I sought the biaxial strain in the (001) plane at which the density of states near the Fermi level of PrClO (P4/nmm) comes to 3.94 states/eV per atom with a tolerance of 0.02 states/eV per atom, running PBE calculations in FLEUR at several settings. I did not relax the structures with the method used for the properties but beforehand, with LDA. The available data are limited to the settings -3, -1.5, 0, +1.5 and +3 %.

The first run, at 0 %, gives 3.84 states/eV per atom.
The result falls short of the target. To learn which way to proceed, I ran a second calculation at −3 %, with the result 3.63 states/eV per atom.
The straight line through the previous two results meets the target near +1.4 %. I chose +1.5 % as the closest setting and obtained 3.93 states/eV per atom.
This lies within the tolerance of the target, so I end the search here, after three runs.